**Matching a required density within a set of crystals that contain zinc**

The aim is to find, among 13 crystals that contain zinc, one with a density of 7.81 g/cm³ to within 0.10 g/cm³. I compute the density for one candidate at a time using PBE in VASP. The mean atomic mass is already known for every candidate and is listed below.

| candidate | mean atomic mass (u) |
|---|---|
| Mn6Zn2BN (P4/mmm) | 49 |
| MgHfZn4 (Pmma) | 77 |
| LiLa2ZnTl2 (P-6m2) | 126 |
| Na2MnZnBi2 (P-4m2) | 97 |
| MgZn7S8 (P3m1) | 46 |
| ZnCdTeSe (I-4m2) | 96 |
| Zn4Te3Se (P-43m) | 90 |
| Mg9Zn2CdO12 (C2/m) | 27 |
| Zn4TeO3 (P-43m) | 55 |
| HfZnTl2S4 (C2/m) | 98 |
| ZnPbAsP (I2_12_12_1) | 95 |
| ZnS (rock salt) | 49 |
| Mg2ZnCd3Te6 (C222) | 101 |

Since earlier results for crystals that contain zinc mostly pair a higher mean atomic mass with a higher density, I use the mean atomic mass to pick which candidate to try. I start with Na2MnZnBi2, whose density comes out as 6.16 g/cm³. The result falls short of the target. I therefore choose LiLa2ZnTl2, whose mean atomic mass is higher at 126 u, and obtain 7.84 g/cm³. I therefore take this crystal as the one I was looking for, since its result meets the target within the tolerance. In total I made two runs.